This search covers 9 crystals that contain aluminium. The aim is a formation energy of -0.542 eV/atom, within 0.100 eV/atom, calculated with MACE-MPA-0 in MACE 0.3.16, one crystal after another.

The volumes per atom of the candidates come from earlier calculations and are listed below.

```
candidate   structure  volume per atom (Å³)
MgZrAl2O6         R32                  9.70
YAl2BiO6        P-3m1                 12.60
AlCu2Ru        P4/mmm                 12.91
AlInCu2O4       P-3m1                 12.27
Al3In2BN6        P3m1                 11.57
Al2Ni2CuAg       Amm2                 15.66
LaAl2AsO6         R32                 10.73
GaAlN2           Cmmm                 11.65
AlIr             R-3m                 14.12
```

Among crystals that contain aluminium, a larger volume per atom mostly goes with a higher formation energy, according to earlier results. The search uses this to pick candidates.

Starting candidate Al2Ni2CuAg. Result: -0.132 eV/atom.

Above target, so a smaller volume per atom is next: AlIr (14.12 Å³) gives -0.629 eV/atom.

The calculation for AlIr returns -0.629 eV/atom, which meets the target after two runs.